The question for CoNiSiGe (P2_1/m) is at which biaxial strain in the (001) plane its density reaches 7.643 g/cm³, within 0.020 g/cm³. We answer it with PBEsol calculations in the unnamed plane-wave code. For this study, runs are limited to -4.5, -3, -1.5 and 0 %, with nothing in between.

First up is −4.5 %, giving 7.679 g/cm³. So far the result is too high. We know that stretching a crystal usually lowers its density, so that points to −3 % as the next setting. It gives 7.586 g/cm³. Neither −4.5 % nor −3 % gets within the tolerance, although the target of 7.643 g/cm³ lies between their results. The closer of the two is −4.5 % (7.679 g/cm³). Drawing a straight line between them, the target would be reached at roughly −3.9 %.